### CoSi (P2_13): volume per atom as controlled by pressure

Target: a volume per atom of 10.54 Å³ ± 0.01 Å³ for CoSi (P2_13). The setting varied is pressure, and each run is a PET-OMAD-S calculation in UPET 0.3.1. The available settings are limited to 0, 1.5, 3 and 4.5 GPa.

A first calculation at 1.5 GPa returns 10.47 Å³.
The value so far is too low. Since pressure lowers the volume per atom, the next run used 0 GPa, which gave 10.54 Å³.
As this is close enough to the target of 10.54 Å³, no further runs were needed.